The task is to find, among 13 crystals of three elements, a crystal with an effective electron mass of 0.094 mₑ to within 0.020 mₑ. Each candidate is calculated in turn with r2SCAN in VASP 6.6.1.

The table below gives the band gap of each candidate, taken from earlier calculations.

```
candidate  structure  band gap (eV)
B5Sb2P3          R3m          0.423
CaTiO3          Amm2          2.594
GaIn3S6           R3          0.922
SiPbO3          Amm2          1.814
VAgO3          Fd-3m          0.906
ZrHf2O6        P-3m1          4.052
Pb2SO5          C2/m          3.582
Zn4HgTe5         R3m          0.863
Ca4GeN4       P2_1/c          1.829
AlPO4         P6_422          6.248
B3P2N           Imm2          0.904
Al2SbAs       Pmn2_1          1.134
CaZn3O4        I-42m          1.915
```

Previous results for crystals of three elements suggest that their effective electron mass mostly rises with the band gap, being larger where the band gap is larger. This relation guided which candidates were tried. Starting with CaZn3O4, the calculated effective electron mass is 0.285 mₑ. Since the result lies above the target, we turn to a crystal with a smaller band gap, namely Zn4HgTe5 (0.863 eV), which yields 0.083 mₑ. Its value matches the target of 0.094 mₑ within the tolerance, so this crystal is the one the search was looking for.